# Solution: a crystal among crystals that contain oxygen with a set mean nearest-neighbour distance

Which of 14 crystals that contain oxygen has a mean nearest-neighbour distance of 1.864 Å, within 0.040 Å? The mean nearest-neighbour distance is calculated with r2SCAN in GPAW 26.7.0, one candidate at a time.

We already know the mean atomic mass of each candidate. The values are these:

<table>
<tr><th>candidate</th><th>structure</th><th>mean atomic mass (u)</th></tr>
<tr><td>Mg3WO6</td><td>R-3</td><td>35.3</td></tr>
<tr><td>CaCdH2Cl2O2</td><td>P3m1</td><td>32.2</td></tr>
<tr><td>TiVW2O8</td><td>Cmm2</td><td>49.5</td></tr>
<tr><td>SrZrO3</td><td>P4mm</td><td>45.4</td></tr>
<tr><td>MnZnC2O6</td><td>R-3</td><td>24.0</td></tr>
<tr><td>ScTaPb2O6</td><td>Fm-3m</td><td>73.6</td></tr>
<tr><td>HfSnPb2O6</td><td>P4mm</td><td>80.8</td></tr>
<tr><td>Ca3SnO</td><td>Pm-3m</td><td>51.0</td></tr>
<tr><td>TiGeO4</td><td>Pnc2</td><td>30.7</td></tr>
<tr><td>Nb3VO8</td><td>Cmmm</td><td>38.1</td></tr>
<tr><td>Nb2MoO6</td><td>P4_2/mnm</td><td>42.0</td></tr>
<tr><td>TiCoO3</td><td>R-3</td><td>31.0</td></tr>
<tr><td>Si2GeSnO8</td><td>Immm</td><td>31.3</td></tr>
<tr><td>RbO</td><td>rock salt</td><td>50.7</td></tr>
</table>

Among crystals that contain oxygen, a higher mean atomic mass mostly goes with a larger mean nearest-neighbour distance, according to earlier results. We use this to choose the next candidate.

We begin with TiCoO3. Its mean nearest-neighbour distance comes out as 1.910 Å. This is too high, so the next candidate should have a lower mean atomic mass: TiGeO4, with 30.7 u. It gives 1.869 Å. Its value matches the target of 1.864 Å within the tolerance, and the search stops after two runs.